Our target is a density of 7.45 g/cm³, within 0.10 g/cm³, among 12 crystals that contain sulfur. Candidates are calculated one at a time with PBE in VASP 6.6.1.

Below, the candidates are listed together with their known mean atomic mass.

| candidate | structure | mean atomic mass (u) |
|---|---|---|
| KBS2 | R3m | 29 |
| Sn3TeSeS | Cm | 99 |
| Pb5SeS4 | R-3m | 124 |
| Mn3SeS2 | I-4m2 | 51 |
| Zr3Hf2S10 | C2/m | 63 |
| Co9S8 | Fm-3m | 46 |
| NaLiNbPS6 | R3 | 35 |
| Cd6Te4SeS | C222 | 108 |
| BaTiH2S2 | Pmm2 | 42 |
| In2TeS | Fdd2 | 97 |
| LiTi2SbS6 | R3 | 42 |
| Li4SeS | P4/mmm | 23 |

Earlier results for crystals that contain sulfur show that those with a higher mean atomic mass mostly have a higher density, and we use this to guide the choice among them. Calculating Co9S8 first, we find a density of 5.57 g/cm³. This is too low, so we turn to a crystal with a higher mean atomic mass: Sn3TeSeS, whose mean atomic mass is 99 u. It gives 5.54 g/cm³. Against expectation, the value for Sn3TeSeS moved away from the target, so the mean atomic mass is only part of the picture. We continue nonetheless. To bring the result up, we pick a crystal with a higher mean atomic mass, namely Pb5SeS4 (124 u), and obtain 7.46 g/cm³. That result lies within the tolerance, which makes this crystal the one sought. The search took three runs in total.